### Searching crystals of two elements for a target maximum zone-centre phonon frequency without LO shift

Our task is to find, among 16 crystals of two elements, a crystal with a maximum zone-centre phonon frequency without LO shift of 438 cm⁻¹, within 40 cm⁻¹. Each candidate is calculated in turn with LDA, using SIESTA. From earlier calculations we already know the mean nearest-neighbour distance of each candidate, as listed in the following table.

| candidate | structure | mean nearest-neighbour distance (Å) |
|---|---|---|
| WP2 | I4/mmm | 2.5889 |
| WO3 | P4/nmm | 1.8299 |
| AgPt | WC type | 2.7403 |
| CdS | zinc blende | 2.5008 |
| CuSe | P4_2/mmc | 2.3824 |
| In3Cu2 | P-3m1 | 2.6811 |
| Nb2W | P-3m1 | 2.7729 |
| NiCu7 | C2/m | 2.4650 |
| ZrC | rock salt | 2.3237 |
| Pd3Pt | Cu3Au type | 2.7195 |
| CuIr | P4/mmm | 2.5933 |
| AlW3 | Pm-3n | 2.5365 |
| Si3N4 | I-43d | 1.7392 |
| BN | R3m | 1.4469 |
| ScRu | CsCl type | 2.7209 |
| AgAu | P4/mmm | 2.8348 |

Among crystals of two elements, a larger mean nearest-neighbour distance has mostly gone together with a lower maximum zone-centre phonon frequency without LO shift in earlier results. We use this trend to decide which candidate to try next.

The first candidate is AgAu, and the calculation gives a maximum zone-centre phonon frequency without LO shift of 192 cm⁻¹. To raise the result, a candidate with a smaller mean nearest-neighbour distance is selected: WP2 (2.5889 Å), giving 342 cm⁻¹. If we draw a straight line through the last two results, the target falls at a mean nearest-neighbour distance of roughly 2.4315 Å. The closest remaining candidate is NiCu7, at 2.4650 Å, which yields 297 cm⁻¹. The rule of thumb fails for NiCu7, whose result lies further from the target, and this reminds us that the mean nearest-neighbour distance is not the only influence. We carry on with the search. As the last result is too low, we pick ZrC, whose mean nearest-neighbour distance of 2.3237 Å is smaller, and find 454 cm⁻¹. With this result inside the tolerance, we have found the crystal we were looking for.